We look for a crystal among 13 crystals of two elements whose density of states near the Fermi level is 0.37 states/eV per atom, to within 0.02 states/eV per atom. Candidates are calculated one by one with PBE+D3 in CP2K.

The mean nearest-neighbour distance of each candidate is known from earlier calculations and is listed below.

<table>
<tr><th>candidate</th><th>structure</th><th>mean nearest-neighbour distance (Å)</th></tr>
<tr><td>GeTe2</td><td>P4_2/nmc</td><td>2.694</td></tr>
<tr><td>LaZn2</td><td>P6/mmm</td><td>2.860</td></tr>
<tr><td>LiAu</td><td>CsCl type</td><td>2.633</td></tr>
<tr><td>SiC</td><td>NiAs type</td><td>2.031</td></tr>
<tr><td>AgSb</td><td>WC type</td><td>3.022</td></tr>
<tr><td>Ca2As</td><td>antifluorite</td><td>3.008</td></tr>
<tr><td>Ge7C</td><td>Cm</td><td>2.255</td></tr>
<tr><td>Au2Bi</td><td>P6_3/mmc</td><td>2.896</td></tr>
<tr><td>SrHg</td><td>CsCl type</td><td>3.435</td></tr>
<tr><td>LiAg</td><td>CsCl type</td><td>2.683</td></tr>
<tr><td>BaAu2</td><td>P6/mmm</td><td>3.034</td></tr>
<tr><td>Li3Ga</td><td>Fm-3m</td><td>2.715</td></tr>
<tr><td>GeSn</td><td>R3m</td><td>2.647</td></tr>
</table>

The choice is guided by what earlier results show for crystals of two elements: where the mean nearest-neighbour distance is larger, the density of states near the Fermi level is mostly higher as well.

Starting with LiAu, we obtain 0.26 states/eV per atom.

Since the value falls short of the target, LaZn2 was taken next because of its larger mean nearest-neighbour distance of 2.860 Å. The result is 0.84 states/eV per atom.

From a linear estimate based on the last two results, the target should lie at a mean nearest-neighbour distance of roughly 2.676 Å. We take LiAg, whose mean nearest-neighbour distance of 2.683 Å is nearest, and get 0.29 states/eV per atom.

A straight line through the two latest results meets the target at a mean nearest-neighbour distance of about 2.709 Å, so the next candidate is Li3Ga, at 2.715 Å. It yields 0.38 states/eV per atom.

That matches the target of 0.37 states/eV per atom, so this crystal is the one sought.